This search targets a formation energy of -0.4238 eV/atom (within 0.0200 eV/atom) for SrLiSn (P6_3/mmc), varying the share of Sn replaced by Al. All runs use SevenNet-l3i5 in SevenNet. Runs can be performed at 0, 25, 50, 75 and 100 %, but not at any intermediate setting.

At 50 %, the first result is -0.3053 eV/atom. Too high so far. To see which way to move, we add a run at 0 %, giving -0.5461 eV/atom. A straight line through the last two runs reaches the target at about 25 %. The nearest available setting, 25 %, gives -0.4316 eV/atom. The result falls within the tolerance, and no further runs are needed.